We want a crystal among 15 crystals of 5 elements whose band gap is 1.345 eV to within 0.100 eV. Each candidate is calculated separately with PBE0 in VASP 6.6.1. The geometries come from a prior relaxation with PBE. The table lists the known mean atomic mass of every candidate.

```json
[
  {"candidate": "BaNbCrPbO6", "structure": "F-43m", "mean atomic mass (u)": 59},
  {"candidate": "Zn3CdTe2SeS", "structure": "Cm", "mean atomic mass (u)": 84},
  {"candidate": "NaLiNbSbO6", "structure": "R3", "mean atomic mass (u)": 34},
  {"candidate": "BaZrSnPbO6", "structure": "F-43m", "mean atomic mass (u)": 65},
  {"candidate": "ZrHfTi2Pb4O12", "structure": "Imm2", "mean atomic mass (u)": 69},
  {"candidate": "Ga2B2Sb2AsP", "structure": "Pm", "mean atomic mass (u)": 64},
  {"candidate": "Sr4ZrHfTi2O12", "structure": "I4/mmm", "mean atomic mass (u)": 45},
  {"candidate": "BaSrHfTiO6", "structure": "F-43m", "mean atomic mass (u)": 55},
  {"candidate": "CaNbCrPbO6", "structure": "F-43m", "mean atomic mass (u)": 49},
  {"candidate": "Y4NbBi2SbO14", "structure": "C2/m", "mean atomic mass (u)": 55},
  {"candidate": "Zn3PbTe2SeS", "structure": "Cm", "mean atomic mass (u)": 96},
  {"candidate": "La4Sb2BrClF4", "structure": "Pmm2", "mean atomic mass (u)": 83},
  {"candidate": "BaTiSnPbO6", "structure": "F-43m", "mean atomic mass (u)": 61},
  {"candidate": "Zn3GeTeSe2S", "structure": "Pm", "mean atomic mass (u)": 73},
  {"candidate": "BaCaTi4Pb2O12", "structure": "Amm2", "mean atomic mass (u)": 49}
]
```

In earlier results on crystals of 5 elements, the band gap was mostly smaller for those with a higher mean atomic mass. This trend guides the choice. BaCaTi4Pb2O12 is calculated first and gives 4.562 eV. The value is too high. Moving to a higher mean atomic mass, we take La4Sb2BrClF4, whose mean atomic mass is 83 u, and obtain 1.296 eV. That matches the target of 1.345 eV, and the search among the crystals stops here.